## Locating a desired value of mean nearest-neighbour distance among crystals of space group P2/m

The question is which of 11 crystals of space group P2/m has a mean nearest-neighbour distance of 2.626 Å, within 0.010 Å. The mean nearest-neighbour distance is calculated with rev-vdW-DF2 in VASP, one candidate at a time. The table below gives the known mean atomic mass of every candidate.

```
candidate   mean atomic mass (u)
Ta3Mo                      159.7
TaPtTe2Se2                 131.5
GeSn3S8                     57.1
PdWSe4                     101.0
HfSnSe4                    102.2
PtWTe4                     148.2
ZrTiTe4                    108.2
HfMoTe2Se2                 114.6
TaMoSe2S2                   83.2
ZrCrSe4                     76.5
NbFeSe4                     77.4
```

The choice was guided by earlier results for crystals of space group P2/m, in which a higher mean atomic mass usually accompanied a larger mean nearest-neighbour distance.

A calculation for HfSnSe4, the first candidate, yields 2.695 Å.

Too high a value calls for a lower mean atomic mass, so NbFeSe4, with 77.4 u, follows and gives 2.460 Å.

A straight line through the last two results puts the target at a mean atomic mass of about 94.9 u. Of the remaining candidates, PdWSe4 comes closest with 101.0 u, and it gives 2.532 Å.

The search ended without a match. Taken together, the results and the rule that guided the search place the sought crystal at a mean atomic mass between 101.0 u and 102.2 u, yet none of the remaining candidates falls within that interval. The closest value obtained was that of HfSnSe4, at 2.695 Å.